## Crystals that contain magnesium screened for a target formation energy

The question addressed here is which of 11 crystals that contain magnesium reaches a formation energy of -0.472 eV/atom, with a tolerance of 0.080 eV/atom. It is answered by calculating the formation energy with PBEsol in VASP 6.6.1, candidate by candidate.

The table below shows the mean nearest-neighbour distance of each candidate, as obtained in earlier calculations.

| candidate | structure | mean nearest-neighbour distance (Å) |
|---|---|---|
| Ca2MgS3 | Cc | 2.534 |
| MgTi2O5 | Cmcm | 1.887 |
| Mg4HgTe5 | R3m | 2.793 |
| Mg2Pb3SeS4 | R3m | 2.796 |
| Mg6TeSe4S | P3m1 | 2.558 |
| MgMnTe2 | P-3m1 | 2.889 |
| MgCr4CoO8 | F-43m | 1.968 |
| MgZr | R-3m | 3.033 |
| MgB12C2 | R-3m | 1.673 |
| MgScS2I | I-4m2 | 2.548 |
| MgCd2HgTe4 | Cm | 2.800 |

Among crystals that contain magnesium, earlier results indicate that a larger mean nearest-neighbour distance mostly goes with a higher formation energy. The choice of candidates follows this trend.

MgScS2I is taken as the starting candidate, and its formation energy is found to be -1.392 eV/atom. Too low. The search turns to MgZr, whose mean nearest-neighbour distance of 3.033 Å is larger, and finds 0.061 eV/atom. A linear estimate from the two most recent results places the target near a mean nearest-neighbour distance of 2.855 Å. The closest remaining candidate is MgMnTe2 (2.889 Å), which yields -0.383 eV/atom. From the last two results, a linear estimate suggests a mean nearest-neighbour distance of about 2.860 Å. The nearest candidate still available is MgCd2HgTe4, with a mean nearest-neighbour distance of 2.800 Å. It returns -0.425 eV/atom. MgCd2HgTe4 meets the target, with -0.425 eV/atom, after four runs.